**Finding the biaxial strain in the (001) plane that gives SnF4 (I4/mmm) its wanted strain normal to the plane**

The task: find the biaxial strain in the (001) plane that gives SnF4 (I4/mmm) a strain normal to the plane of -0.159 %, within 0.030 %. We use LDA in GPAW. Only the settings -1.6, -0.8, +0.8 and +1.6 % are available for a run, and the search stays within them.

At -0.8 %, the first calculation yields 0.134 %. At this point the value is too high. The next run uses +0.8 %, because a crystal that is stretched in a plane usually gets thinner across it, and it gives -0.155 %. With this value inside the tolerance, no further run is needed.